# Finding the share of Al replaced by Ga that gives SrAl4 (I4/mmm) the formation energy we want

Suppose we want the formation energy of SrAl4 (I4/mmm) to be -0.37 eV/atom, give or take 0.01 eV/atom. What share of Al replaced by Ga is needed? Calculations with PBE, using GPAW, will tell us. We are limited to a fixed set of settings here, namely 0, 25, 50, 75 and 100 %, so no other values can be chosen.

Our first calculation is at 50 %. The result is -0.35 eV/atom. Too high, then. One run alone does not show the direction, so we also run at 100 %, which gives -0.41 eV/atom. Fitting a straight line to the last two runs puts the target at about 67 %. Running at the nearest available setting, 75 %, we obtain -0.37 eV/atom. The result is close enough to the target value of -0.37 eV/atom, so no further runs are needed.